Question: at which biaxial strain in the (001) plane does the volume per atom of Sc2GeSnSb2S8 (C222) reach 24.415 Å³, within 0.060 Å³? We answer this with PET-OMat-S calculations in UPET. Only the settings 0, +1.5, +3 and +4.5 % are available for runs.

The search begins at 0 %, with a result of 23.144 Å³. The last result is too low. The relevant physics is that stretching a crystal usually gives it more volume. +3 % lies on the side this suggests. Its result is 23.984 Å³.

Drawing a straight line through the last two results gives about +4.5 %. The next run is at +4.5 %, the nearest option. The result is 24.412 Å³. The result falls within the tolerance. The search is done, with three runs in total.